This entry seeks the biaxial strain in the (001) plane at which HfO2 (Pnma) has a mean nearest-neighbour distance of 2.1205 Å. A deviation of 0.0030 Å is accepted. The runs use HSE06 in the unnamed code. The permitted settings are -2.4, -1.2, 0, +1.2 and +2.4 %. Runs at other settings are not possible.

The search starts at +2.4 %. The value there is 2.1151 Å.

The first setting tried was the outermost one available. The value it produced was too low. Only one direction is left open. The next run uses +1.2 % and returns 2.1282 Å. Between +1.2 % and +2.4 % there is no further setting. Their results enclose the target of 2.1205 Å. Each misses the tolerance. The best available result is 2.1151 Å, from +2.4 %. Interpolating linearly gives about +1.9 % for the target.